We are looking for a crystal among 10 crystals that contain selenium whose formation energy is −0.527 eV/atom to within 0.030 eV/atom. The formation energy is calculated for one candidate after another, using rev-vdW-DF2 in Quantum ESPRESSO. For each candidate, the volume per atom is known from previous calculations. These values are collected here.

| candidate | structure | volume per atom (Å³) |
|---|---|---|
| NbBSe | R-3m | 15.0 |
| Bi2Te2Se | R-3m | 32.8 |
| ScSbSe3 | R3m | 25.5 |
| Zr2HfNbSe8 | P2/m | 24.2 |
| Ge2Sn2TeSeS2 | Pm | 25.9 |
| HfTiTe2Se2 | Pm | 25.9 |
| WMoSe4 | P-3m1 | 20.6 |
| Ga2SeS | R3m | 23.3 |
| Al2TeSe | P3m1 | 28.2 |
| MoSn3Te4Se4 | P3m1 | 26.8 |

Earlier results for crystals that contain selenium show that those with a larger volume per atom mostly have a higher formation energy. We used this to guide our choice of candidates. The calculation for Ga2SeS, the first candidate, gives −0.656 eV/atom. The result is below the target. Following the rule of thumb, we turn to a larger volume per atom and try ScSbSe3 (25.5 Å³), which gives −0.981 eV/atom. Against the rule of thumb, ScSbSe3 takes us further from the target. The volume per atom is clearly not the whole story, but the search goes on. We need to bring the value up, so the next crystal should have a larger volume per atom. We pick Al2TeSe (28.2 Å³) and get −0.534 eV/atom. This crystal fulfils the target of −0.527 eV/atom. It is the one we were looking for, found after three runs.